Adjusting pressure to reach a target volume per atom in VBO4 (I-4)

For VBO4 (I-4), the pressure is varied until the volume per atom comes to 13.0 Å³ within 0.2 Å³, with each run calculated by PBE in CP2K. For now, the runs are limited to the settings 0, 2, 4 and 6 GPa.

At 0 GPa, the first result is 15.0 Å³. So far the result is too high. It is known that pressure lowers the volume per atom. Following this, the search moves to 2 GPa and obtains 13.4 Å³. Next comes 6 GPa, further along the same direction, because the last step was too small. The result is 11.7 Å³. Next, 4 GPa is chosen because it lies between 2 GPa and 6 GPa, whose results enclose the target. It gives 12.4 Å³. Neither 2 GPa nor 4 GPa is close enough, although these neighbouring settings give results on either side of 13.0 Å³. Of the two, 2 GPa is closer, at 13.4 Å³. A linear estimate between them reaches the target at roughly 2.8 GPa.